The aim is to find the biaxial strain in the (0001) plane at which InN (wurtzite) has a longitudinal speed of sound of 5.57 km/s, to within 0.01 km/s. Calculations were performed with PBEsol using Quantum ESPRESSO 7.5. Calculations are available only at the following settings: -2.4, -1.6, -0.8 and 0 %.

The first run, at 0 %, gives 5.47 km/s. A value that is too low at the outermost setting leaves only one direction open. This was the outcome of the first run, and the search continued with −0.8 %, which gave 5.52 km/s.

On a straight line through the last two results, the target lies at approximately −1.60 %. At −1.6 %, the closest available setting, the value is 5.57 km/s. The search therefore ends, having required three runs in total.